For NaTlO2 (R-3m), we seek the pressure at which the mean nearest-neighbour distance comes to 2.3232 Å within 0.0010 Å, using PBEsol calculations in VASP. Calculations are available only at 0, 1.5, 3 and 4.5 GPa, so the answer must be chosen from these settings.

The search begins at 0 GPa with a value of 2.3444 Å. The value so far is too high. Since pressure usually brings the atoms closer together, the next run uses 3 GPa, which gives 2.3238 Å. This agrees with the target of 2.3232 Å within the tolerance, so the search ends after two runs.